**Finding the pressure that gives La2MoN2O2 (P-6m2) a chosen volume per atom**

For La2MoN2O2 (P-6m2), we search for the pressure that brings the volume per atom to 14.82 Å³, accepting any result within 0.03 Å³. All runs use PBEsol in VASP. Runs are available at 0, 1.5, 3 and 6 GPa and at no other settings.

At 6 GPa, the starting point, the calculation yields 14.30 Å³. The value obtained so far is too low. Since pressure lowers the volume per atom, the next run uses 1.5 GPa, which gives 14.67 Å³. A straight line through the last two runs reaches the target at about −0.3 GPa. The nearest available setting is 0 GPa, which gives 14.81 Å³. This is within the tolerance, so the search is complete.